### Minimum direct gap of crystals that contain selenium: search for a target value

The search looks among 10 crystals that contain selenium for one with a minimum direct gap of 3.466 eV, within 0.080 eV. Candidates are calculated one by one with PBE in Quantum ESPRESSO 7.5. The crystal structures were relaxed beforehand with PBEsol.

For each candidate, the mean atomic mass is known in advance:

```
candidate    structure  mean atomic mass (u)
CdSeO3            Pnma                 47.88
ZnCd3Te2Se2         Pm                101.97
Zn8SeS7           P3m1                 51.65
K4TiSe4          P-43m                 57.79
ZnCd3Se2S2          Pm                 78.08
Bi2Se2O         P4/nmm                118.38
SnPb2TeSe2        I4mm                136.44
YCu3Se3            R-3                 73.78
RbHfCu3Se4       P-43m                 85.61
Pb2SeS            C2/m                131.36
```

Earlier results for crystals that contain selenium show that those with a higher mean atomic mass mostly have a smaller minimum direct gap. This trend guided the choice of candidates. First, K4TiSe4 is calculated: 2.254 eV. The target lies above this value, so CdSeO3, at a lower mean atomic mass of 47.88 u, is calculated next: 3.491 eV. This is the crystal that was looked for, and the search ends.